Calculations with PET-MAD-S 1.6 in UPET determine the pressure at which Cs2Pb2Br3Cl3 (P-4m2) has a density of 4.956 g/cm³, to within 0.030 g/cm³. The available settings are limited to 0, 1, 2 and 4 GPa.

Run 1 at 0 GPa yields 4.340 g/cm³. Current result: too low. Because pressure raises the density, the search moves to 2 GPa. Result: 4.685 g/cm³. The last two runs, joined by a straight line, put the target near 3.6 GPa. The run at 4 GPa, the closest setting available, gives 4.962 g/cm³. The result lies within tolerance. Total: three runs.